Calculations with VASP 6.6.1 at the PBE+D3(BJ) level are employed to determine the thickness of a film with (110) faces at which the minimum direct gap of Sr2SeS (P4/mmm) equals 2.417 eV within 0.010 eV. Structural relaxation preceded the calculations and was performed with r2SCAN. In practice this question can only be addressed at 6.2, 9.3, 12.4 and 15.5 Å, since these are the only settings at which runs are possible.

A calculation at 6.2 Å provides the starting value of 2.642 eV.

A value that is too high at the very end of the range leaves only the settings on one side to be tried, and the search accordingly moved to 12.4 Å, where the result was 2.411 eV.

This value is within the tolerance of the target, so no further runs were needed, and the search was complete after two runs.